Which thickness of a film with (100) faces gives MgH2 (rutile) a minimum direct gap of 4.682 eV? The tolerance is 0.003 eV. Runs with HSE06 in VASP 6.6.1 settle this. Relaxation of the structures was done separately, with PBEsol. The permitted settings are 6.7, 11.2, 15.6 and 20.1 Å. Runs at other settings are not possible.

Starting at 11.2 Å gives a value of 4.675 eV.

The value is too low. One run gives no direction. The second run, at 6.7 Å, yields 4.566 eV.

The search went the wrong way. Going to the other side, at 20.1 Å, gives 4.691 eV.

The results at 11.2 Å and 20.1 Å bracket the target. A run at 15.6 Å lies between them. Its value is 4.683 eV.

The result matches the target of 4.682 eV within the tolerance. The search stops after four runs.